### Matching a target Young's modulus within crystals of space group I4mm

This search covered 12 crystals of space group I4mm and sought a Young's modulus of 81 GPa, within 6 GPa. Each candidate was calculated individually with MACE-MPA-0 using MACE 0.3.16.

Prior calculations supplied the volume per atom for the candidates, which is tabulated as follows.

| candidate | volume per atom (Å³) |
|---|---|
| BaSrIrO4 | 15.1 |
| ScBiTeO2 | 18.6 |
| ScNiPtSi2 | 15.2 |
| YBiTeO2 | 20.2 |
| SmYCuO4 | 13.1 |
| BaPdSiGe2 | 21.7 |
| CaGdCuO4 | 12.2 |
| HfTiVN3 | 10.2 |
| SrCaVO4 | 13.1 |
| Cu2AuPdSn2 | 18.1 |
| FeCoPt | 13.1 |
| LaBiTeO2 | 21.6 |

The selection relied on a trend observed earlier for crystals of space group I4mm: where the volume per atom was larger, the Young's modulus was mostly lower.

1. The first candidate was HfTiVN3, with a calculated Young's modulus of 317 GPa.
2. The result exceeded the target, so a candidate with a larger volume per atom was calculated next. For BaPdSiGe2, with 21.7 Å³, the result was 81 GPa.

This value fell within the tolerance, so the crystal was accepted and the search was concluded.